We want the pressure at which Ti2TaCu3 (P3m1) has a mean nearest-neighbour distance of 2.6160 Å, within 0.0040 Å. To find it, runs are made with PET-MAD-S 1.6 in UPET. A run may be requested at 0, 5, 10 and 15 GPa, but not at any other setting.

The first run, at 0 GPa, gives 2.6422 Å. The current value is too high. It is known that pressure usually brings the atoms closer together, so the appropriate next step is 5 GPa, for which the value is 2.6177 Å. The value lies inside the tolerance, so the search finishes with two runs.